I looked for the pressure that gives GaSb3As4 (P3m1) a lattice parameter c of 11.3009 Å, allowing 0.0300 Å either way. The calculations use PBEsol in VASP. The available runs cover 0, 1, 2 and 3 GPa and nothing in between.

I start at 0 GPa and get 11.7962 Å.
With the value too high, I used what is known from physics: pressure usually shortens the lattice parameters. That pointed me to 1 GPa, and the run gave 11.5239 Å.
By a linear estimate from the last two runs, the target lies near 1.8 GPa. I run the closest available setting, 2 GPa, and get 11.3797 Å.
A linear estimate gives about 2.5 GPa. The nearest available setting is 3 GPa, and there the value is 11.2900 Å.
This result meets the target within the tolerance, and four runs were enough.